A worked search: density across crystals of three elements

Which crystal should we pick? The candidates are 9 crystals of three elements. The goal is a density of 3.007 g/cm³, within 0.300 g/cm³. We compute the density of each candidate separately, with PBE in GPAW.

We already know the mean atomic mass for every candidate. Here it is:

<table>
<tr><th>candidate</th><th>mean atomic mass (u)</th></tr>
<tr><td>TaAl2Pt (I4/mmm)</td><td>107</td></tr>
<tr><td>CdZnS2 (R3m)</td><td>60</td></tr>
<tr><td>In2Ag9Au (Cmmm)</td><td>116</td></tr>
<tr><td>Zn2CuO3 (P3m1)</td><td>40</td></tr>
<tr><td>LiZnAl (P4mm)</td><td>33</td></tr>
<tr><td>Rb5AgSe3 (P-62m)</td><td>86</td></tr>
<tr><td>LiPb2C4 (Amm2)</td><td>67</td></tr>
<tr><td>Li2BSb (Heusler)</td><td>37</td></tr>
<tr><td>LaB2C2 (P4/mbm)</td><td>37</td></tr>
</table>

Among crystals of three elements, a higher mean atomic mass mostly goes with a higher density. This guides our choice. Candidate one is LiPb2C4, with a result of 5.147 g/cm³. Too high, so the next pick has a lower mean atomic mass. That is Li2BSb, at 37 u, and it comes out at 3.982 g/cm³. Since the value exceeds the target, the next candidate should have a lower mean atomic mass. This is LiZnAl, at 33 u, which yields 3.189 g/cm³. This crystal meets the target, 3.007 g/cm³, and we stop after three runs.